At what pressure does ScAlO3 (C2/c) have a mean nearest-neighbour distance of 1.9134 Å, within 0.0020 Å? This is determined by calculation, using PBE in the unnamed code. Only the settings 0, 4, 8 and 12 GPa are available for calculation.

At 0 GPa the result is 1.9254 Å.

The value so far is too high. Since pressure usually brings the atoms closer together, the next setting is 8 GPa, on the side this indicates. It gives 1.9029 Å.

A straight line through the last two runs reaches the target at about 4.3 GPa. The nearest available setting is 4 GPa, which gives 1.9136 Å.

That lies within tolerance, and no further runs are needed.